**Search over biaxial strain in the (001) plane for a target density of TiAg (P4/nmm)**

This search looks for the biaxial strain in the (001) plane at which TiAg (P4/nmm) reaches a density of 7.36 g/cm³, within 0.01 g/cm³. I ran the calculations with PBE in VASP. Calculations can be carried out at -0.75, 0, +0.75 and +1.5 % and at no other setting.

The first run, at 0 %, gave 7.41 g/cm³. The value so far is too high. Since stretching a crystal usually lowers its density, I moved to +0.75 %, which gave 7.36 g/cm³. The result lies within the tolerance of the target, so no further runs are needed.